The biaxial strain in its plane that gives MoSeS (single layer) a chosen minimum optical phonon frequency

The target is a minimum optical phonon frequency of 127.50 cm⁻¹ for MoSeS (single layer), within 0.50 cm⁻¹. The setting to vary is biaxial strain in its plane. Each run uses r2SCAN in VASP 6.6.1. The settings at which a calculation may be performed are restricted to -2, -1, 0, +1 and +2 %.

The first result is 131.36 cm⁻¹. It comes from the run at 0 %.

The value is too high. With one run, the direction is open. A second run at +2 % yields 126.44 cm⁻¹.

One result is above the target, the other below. They come from 0 % and +2 %. The next run is at +1 %, and it yields 128.78 cm⁻¹.

The available settings cannot reach 127.50 cm⁻¹. The target lies between the results of the neighbours +1 % and +2 %. Each result is outside the tolerance. The nearer one belongs to +2 %: 126.44 cm⁻¹. On a straight line, the target would be reached at about +1.5 %.